Using PET-OMat-S in UPET, we look for the biaxial strain in the (100) plane that brings the mean nearest-neighbour distance of Ga5As3N2 (C2) to 2.123 Å, within 0.001 Å. You may choose only among -3, -2, -1 and 0 %, since no other settings can be run.

We start at 0 %. This gives 2.147 Å. To correct a value that is too high, we use the fact that stretching a crystal usually moves its atoms apart. This leads to −1 %, and the run gives 2.139 Å.

A straight line through the last two runs reaches the target at about −3.0 %. The nearest available setting is −3 %, which gives 2.122 Å. With this result close enough to 2.123 Å, the search ends after three runs.